**Finding the pressure that gives MgZn3O4 (Pm) the wanted minimum direct gap**

Goal: find the pressure at which MgZn3O4 (Pm) has a minimum direct gap of 1.31 eV, give or take 0.01 eV. Method: PBE in VASP 6.6.1. The settings we could run are 0, 2, 4, 6 and 8 GPa. Nothing in between was computed.

First run at 0 GPa: 1.25 eV.

The value from the first run is too low, and that run used the end setting of the range. So the only settings worth trying are on the opposite side. With 4 GPa the result is 1.31 eV. That is within the tolerance, so the search stops here.